For WMoTeSe3 (P3m1), the band gap is to be brought to 0.439 eV within 0.020 eV by choosing the biaxial strain in the (0001) plane. Runs use rev-vdW-DF2 in VASP 6.6.1. Calculations are limited to -0.8, 0, +0.8 and +1.6 %.

Starting at 0 %, the value comes out at 0.714 eV. That is too high, and one run does not show which way to go. A second run at +0.8 % gives 0.569 eV. A straight line through the two latest points meets the target at roughly +1.52 %. Next is +1.6 %, the nearest available, giving 0.434 eV. That is within the tolerance, so the search ends here.

Each run is listed below in the order it was done.

```
strain (%)  band gap (eV)
0                   0.714
0.8                 0.569
1.6                 0.434
```